Here we have 11 films that contain rubidium. We want one whose ionisation energy is 6.86 eV, give or take 0.10 eV. The runs use HSE06@PBE in GPAW, one candidate at a time. We did not relax the structures again. They had been relaxed with PBEsol before.

For each candidate, earlier calculations provide the band gap. The following table collects them.

| candidate | crystal structure | film | band gap (eV) |
|---|---|---|---|
| Rb3Sb(0001) | P6_3/mmc | 5.6 Å | 0.769 |
| Rb2S3(100) | Cmc2_1 | 3.7 Å | 2.646 |
| RbK5Cl6(010) | C2/m | 13.4 Å | 5.658 |
| RbNaLi2O2(100) | Pmn2_1 | 6.9 Å | 2.810 |
| RbKPtC2(11-20) | – | 10 Å, Rb at the surface | 1.582 |
| Rb4PdPtC4(010) | C2/m | 5.3 Å | 1.458 |
| RbAuO(110) | I4/mmm | 7.0 Å | 2.897 |
| RbHgSe(001) | – | 7 Å, Rb at the surface | 1.533 |
| Rb4HCl3(110) | P4/mmm | 9.7 Å | 3.789 |
| CsRbO2(100) | Imm2 | 10.5 Å | 2.402 |
| Rb2Se3(110) | Cmc2_1 | 18.7 Å | 1.596 |

The band gap helps us here. In earlier results for films that contain rubidium, crystals with a larger band gap mostly also had a higher ionisation energy.

The first candidate is RbKPtC2(11-20). Its ionisation energy comes out as 2.72 eV. This is too low. So we pick a crystal with a larger band gap: RbK5Cl6(010), with 5.658 eV. It gives 6.87 eV. This crystal meets the target of 6.86 eV. The search ends after two runs.